## Search among crystals of two elements for a target minimum direct gap

Among 14 crystals of two elements, a crystal with a minimum direct gap of 2.85 eV, within 0.20 eV, is sought. Each minimum direct gap comes from an r2SCAN calculation in the unnamed plane-wave code, done one candidate after another. The table lists the mean atomic mass of each candidate, which is already known.

| candidate | mean atomic mass (u) |
|---|---|
| ZnS (wurtzite) | 49 |
| BP (wurtzite) | 21 |
| Se2C (C222_1) | 57 |
| Ga2O3 (R-3c) | 37 |
| SiO2 (I4/mmm) | 20 |
| BN (zinc blende) | 12 |
| Si5Sn7 (C2) | 81 |
| Si3Ge5 (P3m1) | 56 |
| InN (rock salt) | 64 |
| Sn3N4 (P31c) | 59 |
| BP (zinc blende) | 21 |
| Cs2O (Pnma) | 94 |
| SnO2 (Fd-3m) | 50 |
| Li2O (antifluorite) | 10 |

Earlier results for crystals of two elements show that those with a higher mean atomic mass mostly have a smaller minimum direct gap, and this guides the choice. The first candidate is InN, with a minimum direct gap of 1.27 eV. Since the result is too low, ZnS is chosen for its lower mean atomic mass (49 u). It gives 2.78 eV. That value lies within the tolerance, and the search among crystals ends here after two runs.